Adjusting share of Mg replaced by Sn to reach a target mean nearest-neighbour distance in MgZn3O4 (P3m1)

Using PBEsol in VASP 6.6.1, runs on MgZn3O4 (P3m1) are made at several values of share of Mg replaced by Sn until the mean nearest-neighbour distance comes to 1.9862 Å, within 0.0020 Å. Only the settings 0, 33.3, 66.7 and 100 % were available for the calculations.

Starting at 100 %, the calculation yielded 2.0078 Å. Because the first run was made at the extreme setting and its result was too high, the search can proceed in one direction only. The run at 33.3 % followed and gave 1.9860 Å. The target is thus met within the tolerance, and the search concludes.